## Tuning the mean nearest-neighbour distance of MgZr2O5 (Cmcm) by biaxial strain in the (001) plane

For MgZr2O5 (Cmcm), the aim is a mean nearest-neighbour distance of 2.0459 Å within 0.0020 Å, reached by varying the biaxial strain in the (001) plane. The runs use MACE-MPA-0 in MACE. Calculations are available only at the settings -1.5, -0.75, 0, +0.75 and +1.5 %.

The search begins at +1.5 %, where the result is 2.0737 Å. The value obtained so far is too high. Since stretching a crystal usually moves its atoms apart, the next run uses 0 %, which gives 2.0544 Å. A linear estimate from the last two results places the target near -0.66 %. The closest setting available, -0.75 %, yields 2.0453 Å. This value lies within the tolerance of the target, so the search stops here.

In the order in which they were performed, the runs are as follows.

```
strain (%)  mean nearest-neighbour distance (Å)
1.5                                      2.0737
0                                        2.0544
-0.75                                    2.0453
```